An ionisation energy of 5.41 eV, to within 0.10 eV, is sought among 9 films that contain potassium. Each candidate in turn is calculated with r2SCAN in the unnamed plane-wave code. Each structure had first been relaxed with PBE.

The following table lists the band gap of the candidates, drawn from calculations carried out earlier.

| candidate | crystal structure | film | band gap (eV) |
|---|---|---|---|
| KBrO3(11-20) | R3m | 12.1 Å | 4.7 |
| KSbSe2(001) | P2/c | 6.3 Å | 1.3 |
| KLaHf2O6(100) | Imm2 | 5.9 Å | 3.9 |
| K6Au6Ge3Te4Se8(010) | – | 10 Å, Te at the surface | 1.6 |
| K2NaAlAs2(010) | Ibam | 22.7 Å | 1.2 |
| K6Au6Ge3Se8S4(010) | – | 10 Å, S at the surface | 1.8 |
| K2Au2GeSe4(010) | Fddd | 7.0 Å | 2.2 |
| KSbO3(11-20) | R-3 | 8.2 Å | 2.7 |
| K2MgMnF6(110) | C2/m | 12.4 Å | 3.1 |

For films that contain potassium, previous results indicate that the band gap and the ionisation energy tend to rise together, a larger band gap mostly accompanying a higher ionisation energy. The next candidate is chosen with this in mind. First, K2NaAlAs2(010) is calculated, giving an ionisation energy of 2.04 eV. The result is below the target, which points to a crystal with a larger band gap. KLaHf2O6(100), whose band gap is 3.9 eV, gives 5.52 eV. Too high, so the search moves to a smaller band gap. KSbO3(11-20), at 2.7 eV, yields 6.55 eV. The result for KSbO3(11-20) moved away from the target, against the rule of thumb, so band gap is not all that counts. The search continues. Since the result exceeds the target, K6Au6Ge3Se8S4(010) is chosen next for its smaller band gap of 1.8 eV. Its value is 5.34 eV. The crystal sought has therefore been found, after four runs.